Finding the thickness of a film with (11-20) faces that gives Na4HgP2 (R-3m) its desired ionisation energy

At which thickness of a film with (11-20) faces does the ionisation energy of Na4HgP2 (R-3m) reach 3.515 eV, within 0.010 eV? Calculations with PBEsol in VASP are used to answer this question. Calculations are available only at the following settings: 5, 7.5, 9.9 and 12.4 Å.

A first calculation at 9.9 Å yields 3.543 eV. Because the value is above the target and its trend is not yet known, the next run is placed at 5 Å. It gives 2.996 eV. Since the target falls between the values found at 5 Å and 9.9 Å, a setting in between, 7.5 Å, is tried next. The result is 3.516 eV. The value is acceptably close to 3.515 eV, and no further runs are required.